### Searching among crystals that contain cobalt for a target formation energy

To find the crystal among 14 crystals that contain cobalt whose formation energy is -0.4034 eV/atom, within 0.0300 eV/atom, the candidates were calculated one by one with CP2K 2026.2 at the LDA level. The following table summarises the mean nearest-neighbour distance of each candidate as known from earlier calculations.

```
candidate   structure  mean nearest-neighbour distance (Å)
ZnCo2Ge       Heusler                                2.427
MnCoSn       P6_3/mmc                                2.512
CoSi2        fluorite                                2.284
CoNi3Si3Ge         Pm                                2.246
KAl9Co2        P6/mmm                                2.475
Co2AsP          P-6m2                                2.295
TiCo2Bi       Heusler                                2.626
Co2NiS4        spinel                                2.136
Co3MoSi3Ge         R3                                2.304
CoBiO3           P4mm                                1.947
Sc3CoC4          Immm                                1.844
MnCoGe       P6_3/mmc                                2.362
CoSb        NiAs type                                2.547
MnCoSi       P6_3/mmc                                2.308
```

The choice of candidates was guided by earlier results for crystals that contain cobalt, which show that those with a larger mean nearest-neighbour distance mostly have a higher formation energy as well.

Starting with TiCo2Bi, the formation energy comes out as 0.1052 eV/atom. As this is too high, a crystal with a smaller mean nearest-neighbour distance was needed, so Co2AsP (mean nearest-neighbour distance of 2.295 Å) came next and gave -0.4376 eV/atom. Drawing a straight line through the last two results, the target would be reached at a mean nearest-neighbour distance of about 2.316 Å, so the nearest remaining candidate, MnCoSi (2.308 Å), was calculated next and gives -0.4228 eV/atom. This value is sufficiently close to the target, so this crystal is the one the search was aiming for.